Using PBEsol in SIESTA 5.4.2, we calculate the formation energy of 15 crystals of three elements one by one until we find a formation energy of −3.4008 eV/atom within 0.1000 eV/atom.

Before starting, it helps to collect what earlier calculations tell us about the volume per atom of each candidate:

```
candidate        volume per atom (Å³)
Ru3WO8 (P2/m)                    10.6
Ta4MoC5 (C2/m)                   10.8
Cu2GeO4 (I-42m)                  11.7
Zr3CN2 (P-3m1)                   12.2
HfSnO4 (Cmmm)                    12.5
Sc3GaO6 (Cm)                     11.5
ZnHgS2 (P6_3mc)                  22.6
CaZn3O4 (R-3m)                   10.5
ZrTa5C6 (P-3m1)                  11.2
TaV2W3 (Cmmm)                    15.2
FeCo2Pt (P2/m)                   12.0
LaZrAl8 (C2/m)                   19.4
TiTaSi (P3_212)                  15.6
Pt4Se3S (Pm-3m)                  17.4
CaTiO3 (I4/mcm)                  11.1
```

Among crystals of three elements, a larger volume per atom has so far mostly gone with a higher formation energy. This guides the choice of the next candidate. Starting with Sc3GaO6, we find a formation energy of −3.2944 eV/atom. That is too high, so the next candidate has a smaller volume per atom: CaTiO3, with 11.1 Å³. It gives −3.3879 eV/atom. This is the crystal that meets the target of −3.4008 eV/atom, so the search is complete.